Finding a given minimum optical phonon frequency within crystals of space group I-42d

The aim is to find, among 13 crystals of space group I-42d, one with a minimum optical phonon frequency of 57 cm⁻¹, within 3 cm⁻¹. Candidates are calculated one by one with r2SCAN in the unnamed code.

For each candidate, the volume per atom from earlier calculations is as follows:

```
candidate  volume per atom (Å³)
Zn2SeS                     21.1
ScCuSe2                    24.2
ZrSe2                      34.1
MgCdTe2                    34.5
LiAlS2                     19.8
LiGaS2                     20.0
CdPbAs2                    30.0
LiYS2                      25.6
GaAlAs2                    22.8
CdPbP2                     27.1
GeSe2                      28.2
ScCuS2                     20.9
CdGeP2                     22.5
```

Earlier results for crystals of space group I-42d show that a larger volume per atom mostly goes with a lower minimum optical phonon frequency. This guides the choice.

1. The search starts with LiYS2, which gives 86 cm⁻¹.
2. A larger volume per atom should lower the result, so CdPbAs2 (30.0 Å³) follows and gives 38 cm⁻¹.
3. By a linear estimate from the last two results, the target lies near a volume per atom of 28.3 Å³. The closest candidate left is GeSe2 (28.2 Å³), which yields 58 cm⁻¹.

This crystal fits the target, and no further candidates are needed.